The question is at which pressure the lattice parameter a of CaTe (rock salt) reaches 6.264 Å, within 0.004 Å. Calculations with PBEsol in Quantum ESPRESSO 7.5 answer it. Calculations are available only at 0, 0.5, 1 and 1.5 GPa, so the answer must be chosen from these settings.

The search begins at 0 GPa with a value of 6.292 Å. Because pressure usually shortens the lattice parameters, a value that is too high calls for a move to 0.5 GPa. That setting gives 6.266 Å. This meets the target of 6.264 Å within the tolerance, and no further runs are needed.